The aim is to determine at which pressure the density of GaB3P2N2 (Pmm2) reaches 3.117 g/cm³, within 0.020 g/cm³. This is addressed with calculations at the rVV10 level in the unnamed plane-wave code. Calculations are available only at 0, 2, 4 and 8 GPa.

Initially, a run is made at 2 GPa. It returns 2.999 g/cm³. Because pressure raises the density, a value that is too low points to 4 GPa as the next setting. This run gives 3.122 g/cm³. With this result inside the tolerance, the search is complete after two runs. Interpolated between the calculated points, exactly 3.117 g/cm³ would be attained at about 3.92 GPa.